Which of 12 crystals of four elements has a shear modulus of 28.91 GPa, within a tolerance of 3.00 GPa? To answer this, the shear modulus is computed for each candidate in turn with PET-OMAD-S in UPET.

Previous calculations have established the mean nearest-neighbour distance of each candidate, and these values are summarized in the table.

| candidate | structure | mean nearest-neighbour distance (Å) |
|---|---|---|
| Hf4Si3GeS4 | I-42m | 2.5842 |
| Hf3TiCN3 | P4mm | 2.1708 |
| MgSnSeS | R3m | 2.7369 |
| Ga5SbAsP3 | R3m | 2.3948 |
| GaIn3Sb2As2 | P-4m2 | 2.6540 |
| GaInAsN | I2_12_12_1 | 2.1627 |
| LaSc6AlN8 | C2/m | 2.1421 |
| Al2Ga4P3N3 | P3m1 | 2.0631 |
| Zn2Sn2SbP3 | C2 | 2.4313 |
| YScAlN3 | Cc | 1.9850 |
| CuAuSnBi | P3m1 | 2.6894 |
| MgHfAl4N6 | Cm | 1.9122 |

Earlier results for crystals of four elements show that those with a larger mean nearest-neighbour distance mostly have a lower shear modulus, and this tendency guides the choice of candidates. Starting with Hf3TiCN3, the calculated shear modulus amounts to 164.70 GPa. The value lies above the target. The next candidate is therefore MgSnSeS, with a larger mean nearest-neighbour distance of 2.7369 Å, and its calculation yields 30.71 GPa. This crystal thus satisfies the condition of the search, which ends here.